The aim was to find the pressure at which the mean nearest-neighbour distance of BaGe3SnO9 (P-6c2) reached 1.8168 Å, within 0.0020 Å. This was determined by calculations with PBEsol in VASP. Only the settings 0, 4, 8 and 16 GPa were accessible to the calculations.

Starting at 0 GPa, the calculation gave a value of 1.8429 Å. The current value was too high, and because pressure usually brings the atoms closer together, the search turned to the side this implied. At 8 GPa the result was 1.8157 Å. This value satisfied the tolerance set for the target, and the search finished after two runs in total.